**Crystals of four elements: a search by bulk modulus**

Our task is to find, among 15 crystals of four elements, a crystal whose bulk modulus is 53.6 GPa, within 5.0 GPa. We use PET-MAD-S 1.6+D3(BJ) in UPET 0.3.1 and calculate one candidate after another. Before we start, it helps to look at the mean nearest-neighbour distance of each candidate. These values come from earlier calculations:

| candidate | mean nearest-neighbour distance (Å) |
|---|---|
| GaInAsN (P3m1) | 2.1900 |
| Sr2TaInN4 (C2/m) | 2.2685 |
| AlIn2As2P (Cm) | 2.4521 |
| HfSi2Ge3N8 (C2) | 1.7697 |
| TiSn4Se2S8 (P3m1) | 2.5630 |
| ZnCdAsI (P3m1) | 2.5783 |
| ZnCd4Te4Se (I-4m2) | 2.7191 |
| Hg6Te4SeS (C222) | 2.7129 |
| Mo4TeSe2S5 (Pm) | 2.4499 |
| YGaInN3 (Cc) | 2.0309 |
| MgZn4Se2S3 (R3m) | 2.3564 |
| MgHg4Se4S (Imm2) | 2.6040 |
| Zr3TiSe4S4 (P3m1) | 2.5729 |
| GeSnSe3S (Pm) | 2.5723 |
| Cd3Hg2SeS4 (I-4m2) | 2.5531 |

Earlier results tell us something useful about crystals of four elements: when the mean nearest-neighbour distance is larger, the bulk modulus is mostly lower. This guides which candidate we pick. The first candidate is ZnCdAsI, which gives 33.6 GPa. The value is below the target. We move to a smaller mean nearest-neighbour distance and pick AlIn2As2P, with 2.4521 Å, which gives 65.4 GPa. Since the result is too high, the next candidate should have a larger mean nearest-neighbour distance. We take Cd3Hg2SeS4 (2.5531 Å) and get 58.3 GPa. This is the one we were after, with the target of 53.6 GPa met, and the search ends after three runs.